Which of 13 crystals that contain indium has a mean nearest-neighbour distance of 2.540 Å, within 0.020 Å? The mean nearest-neighbour distance is calculated with SevenNet-l3i5+D3(BJ) in SevenNet 0.13.0, one candidate at a time.

The following table gives the known mean atomic mass for each candidate.

| candidate | structure | mean atomic mass (u) |
|---|---|---|
| YAlGaInO6 | R3 | 39.64 |
| GaInSe2 | Pm | 85.62 |
| Hf2In2O7 | C2/m | 63.51 |
| ScGaIn2N4 | R-3m | 50.04 |
| Y2AlGa3In2O12 | R3 | 41.78 |
| Ga3In3Se4S2 | Cm | 77.80 |
| InCuP2Se6 | P-31c | 71.41 |
| YAl2InO6 | R3 | 35.37 |
| In2O3 | Ia-3 | 55.53 |
| AlGaInN3 | Imm2 | 42.26 |
| AlGaIn4N6 | P3 | 53.34 |
| Ga3InO6 | Cm | 42.00 |
| Y2ScInF12 | I-42m | 35.35 |

Among crystals that contain indium, a higher mean atomic mass mostly goes with a larger mean nearest-neighbour distance, according to earlier results. We use this to choose the next candidate.

For the first candidate, AlGaIn4N6, the calculation gives 2.010 Å. The value falls short of the target, which points to a crystal with a higher mean atomic mass. Ga3In3Se4S2 has 77.80 u, and its calculation gives 2.495 Å. From a straight line through the two latest results, we expect the target near a mean atomic mass of 80.07 u. The nearest remaining candidate is GaInSe2, with 85.62 u, which gives 2.527 Å. The search is therefore complete after three runs, and this crystal is the answer.